Selecting from crystals of two elements by density

The task is to find, among 9 crystals of two elements, a crystal whose density is 9.0 g/cm³ to within 0.4 g/cm³. Candidates are computed one by one with PET-OMat-S in UPET. As a guide, the following table lists the mean atomic mass of each candidate, which is known beforehand.

```
candidate    structure  mean atomic mass (u)
Pt3W4             I4mm                188.66
SiGe3             C2/m                 61.49
Cu2Pt      cubic Laves                107.39
TaNi3            Fm-3m                 89.26
SiGe7             P3m1                 67.06
Ta6Mo             C2/m                168.81
LiIn         CsCl type                 60.88
TaSi2             Fddd                 79.04
Sn3N4             P31c                 58.88
```

Among crystals of two elements, a higher mean atomic mass has mostly gone together with a higher density in earlier results, and we use this to choose.

For the first candidate, LiIn, the calculation gives 5.1 g/cm³. Too low. The next candidate, TaNi3, has a higher mean atomic mass (89.26 u) and gives 11.9 g/cm³. Fitting a straight line to the last two results gives a mean atomic mass of about 77.16 u for the target. The best match left is TaSi2, with 79.04 u, and it gives 8.9 g/cm³. So this crystal is the answer, matching 9.0 g/cm³ closely enough.